Among 13 crystals that contain tungsten, we look for a formation energy of 0.66 eV/atom, within 0.03 eV/atom, and run PET-MAD-S 1.6 in UPET 0.3.1 on one candidate at a time. From earlier calculations, the mean nearest-neighbour distance of each candidate is known:

| candidate | structure | mean nearest-neighbour distance (Å) |
|---|---|---|
| Li2WGeS6 | R3 | 2.3351 |
| Nb3W5 | Im-3m | 2.7894 |
| TiWC | Cmmm | 2.0667 |
| RbWAs2F | P4/mmm | 2.5325 |
| WSiGe | Cmmm | 2.6250 |
| HfWMoC2 | R3m | 2.1558 |
| WSiGe | C2/m | 2.6078 |
| TaW2N3 | R32 | 2.1948 |
| Ta3W | Cmmm | 2.7837 |
| ZrWN | P4/nmm | 2.2445 |
| Nb2WMo | Cmmm | 2.7870 |
| AgW3 | Cu3Au type | 2.8111 |
| AlWN2 | P6_3/mmc | 2.0756 |

Earlier results for crystals that contain tungsten show that those with a larger mean nearest-neighbour distance mostly have a higher formation energy. This guides the choice of candidates.

For HfWMoC2, the first candidate, we obtain a formation energy of -0.29 eV/atom. The result falls short of the target. We therefore pick Nb3W5, whose mean nearest-neighbour distance is larger at 2.7894 Å, and obtain -0.03 eV/atom. Too low. The next candidate, AgW3, has a larger mean nearest-neighbour distance (2.8111 Å) and yields 0.66 eV/atom. This crystal is the one the search looks for, so it ends here.